The task is to find, among 9 crystals that contain iron, a crystal with an elastic constant C33 of 382.72 GPa give or take 9.00 GPa. We work through the candidates one by one, using SevenNet-l3i5 in SevenNet. Here are the values of volume per atom for the candidates, known from earlier calculations.

```
candidate  structure  volume per atom (Å³)
FeSi2         P4/mmm                12.540
LaFe2RuO6         R3                12.127
Fe2RuSbO6         R3                11.447
MnFeNi6       P4/mmm                11.076
BaCaFe2O6     P4/mmm                12.199
Fe2SbP         P-6m2                14.720
LaFeSO2       P4/mmm                14.755
FeCo2Ni        P-6m2                10.672
CrInFeCu        P4mm                14.501
```

Earlier results show that, for crystals that contain iron, the elastic constant C33 is mostly lower where the volume per atom is larger. This is the rule we use to pick candidates.

The search opens with CrInFeCu, whose calculated elastic constant C33 is 193.79 GPa. We are too low, which points to a crystal with a smaller volume per atom. With 12.540 Å³, FeSi2 fits, and it gives 381.08 GPa. So this crystal is the one we were searching for, and we can stop here.